# Search over biaxial strain in the (100) plane for a chosen volume per atom in Ga3InAs4 (Cm)

The volume per atom of Ga3InAs4 (Cm) is to be brought to 24.0 Å³, within 0.1 Å³, by adjusting the biaxial strain in the (100) plane. Each setting is calculated with PET-OMat-S+D3(BJ) using UPET. Calculations are available only at the following settings: -0.8, 0, +0.8 and +1.6 %.

The first setting tried is 0 %, and the value there is 24.3 Å³. Because stretching a crystal usually gives it more volume, a value that is too high points the search towards −0.8 %, where the result is 24.0 Å³. This value is acceptable, being within the tolerance, and the search concludes with two runs in all.